Task: find the biaxial strain in the (001) plane that brings the mean nearest-neighbour distance of Pt2Ir (Immm) to 2.719 Å (tolerance 0.002 Å). Method: PBE, program: GPAW. Only the following settings are available for calculation: 0, +1, +2 and +3 %.

Starting at 0 % gives 2.755 Å.

The first run lies at a limit of the range, and its result is too high. Only one direction is left. The run at +1 % gives 2.739 Å.

A straight line through the last two runs reaches the target at about +2.2 %. The nearest available setting is +2 %, which gives 2.720 Å.

The tolerance is met, so no further run is needed.